The target is a minimum direct gap of 0.59 eV for CdSe (wurtzite), with a tolerance of 0.01 eV. The setting varied is pressure, and each point is calculated with WC in FLEUR. The geometries come from a prior relaxation with r2SCAN. No settings other than 0, 2, 4, 6 and 8 GPa can be run.

At 0 GPa, the first calculation yields 0.45 eV.

Since the first run, at the extreme setting, came out too low, the search can only move in one direction. 4 GPa comes next and gives 0.58 eV. That matches the target of 0.59 eV within the tolerance, and the search stops here.